Determination of the biaxial strain in the (001) plane at which BaHf2PbO6 (P4/mmm) attains a given volume per atom

The question to be answered is at which biaxial strain in the (001) plane the volume per atom of BaHf2PbO6 (P4/mmm) reaches 13.408 Å³, within 0.030 Å³. It is answered by calculations with LDA in Quantum ESPRESSO. The settings at which a calculation may be performed are restricted to -3, -2, -1 and 0 %.

A first run is made at −3 %, and a value of 13.024 Å³ is obtained. It is known that stretching a crystal usually gives it more volume. With the current value too low, the setting is therefore moved to −1 %, and 13.416 Å³ is obtained. This is within the tolerance, and the search is ended.